**Locating a chosen effective hole mass within crystals of space group P3m1**

Which of 12 crystals of space group P3m1 has an effective hole mass of 0.130 mₑ, within 0.020 mₑ? To answer this, I calculated the effective hole mass of one candidate after another with WC in Quantum ESPRESSO. All calculations used structures that had previously been relaxed with PBEsol.

The table below gives the band gap of every candidate, taken from earlier calculations.

```
candidate,band gap (eV)
GaIn2P3,0.47
Ge2PbC3,0.69
MgCdTe2,1.27
LaScO3,3.54
B3P2N,0.68
ZnCd2SeS2,0.54
ZrHfTiPb3O9,2.79
GaBN2,3.31
MgCd2Te3,0.98
MgZn5Te6,1.25
LuYO3,4.33
MgZn5S6,2.09
```

In earlier results for crystals of space group P3m1, the ones whose band gap is larger mostly have an effective hole mass that is larger. This trend, which I apply only within crystals of space group P3m1, guided the choice.

The first candidate is B3P2N, whose effective hole mass comes out as 0.312 mₑ. To bring the result down, I turned to GaIn2P3, which has a smaller band gap of 0.47 eV. Its result is 0.131 mₑ. That is within the tolerance of the target, and I stopped the search at this crystal.